## Target formation energy: candidates among crystals of space group I-4

We search 11 crystals of space group I-4 for a formation energy of −0.6314 eV/atom, allowing 0.0900 eV/atom. The formation energy of each candidate is computed separately with PBE in GPAW 26.7.0.

Known values of the mean nearest-neighbour distance, from earlier calculations, are as follows:

```json
[
  {"candidate": "ZnHg4Te4Se", "mean nearest-neighbour distance (Å)": 2.70},
  {"candidate": "BaSrZrSnO6", "mean nearest-neighbour distance (Å)": 2.22},
  {"candidate": "AlTlCdTe4", "mean nearest-neighbour distance (Å)": 2.73},
  {"candidate": "K2CdSiSe4", "mean nearest-neighbour distance (Å)": 2.62},
  {"candidate": "ZrSi4GeN8", "mean nearest-neighbour distance (Å)": 1.78},
  {"candidate": "BaSrTiSnO6", "mean nearest-neighbour distance (Å)": 2.15},
  {"candidate": "In5AsP4", "mean nearest-neighbour distance (Å)": 2.58},
  {"candidate": "AlGaCdTe4", "mean nearest-neighbour distance (Å)": 2.69},
  {"candidate": "Al5AsP4", "mean nearest-neighbour distance (Å)": 2.40},
  {"candidate": "Hf2ZnGeP4", "mean nearest-neighbour distance (Å)": 2.46},
  {"candidate": "AlInCdTe4", "mean nearest-neighbour distance (Å)": 2.71}
]
```

In earlier results for crystals of space group I-4, the mean nearest-neighbour distance and the formation energy mostly rose together, with a larger mean nearest-neighbour distance matching a higher formation energy. This informs which candidate comes next.

Starting with Hf2ZnGeP4, we obtain −0.3301 eV/atom. To bring the value down, the next candidate has a smaller mean nearest-neighbour distance. This is BaSrZrSnO6 at 2.22 Å, giving −2.7515 eV/atom. The straight line through the last two results reaches the target at a mean nearest-neighbour distance of about 2.43 Å. Next is Al5AsP4, whose mean nearest-neighbour distance of 2.40 Å is nearest, and the result is −0.6041 eV/atom. That meets the target of −0.6314 eV/atom within the tolerance. The search ends here, after three runs.